Searching over share of Hg replaced by Mg for a target lattice parameter c in Hg2GeSe4 (I-4)

At which share of Hg replaced by Mg does the lattice parameter c of Hg2GeSe4 (I-4) come to 5.717 Å, within 0.006 Å? I answered this with PET-OMat-S calculations in UPET 0.3.1. The available settings are 0, 25, 50, 75 and 100 %. No runs are possible between or beyond these values.

My first run was at 25 %. It gave 5.826 Å.

The value is too high, and one run alone does not show the direction. A second run at 50 % gave 5.817 Å.

The last step went the right way but not far enough, so I went on to 75 %. It gave 5.770 Å.

Since the last step helped but fell short, I moved on to 100 %, which gave 5.715 Å.

Since this lies within the tolerance, no further runs were needed. The search took four runs in total.

Between the runs, an interpolation puts the exact value of 5.717 Å at about 99.1 %.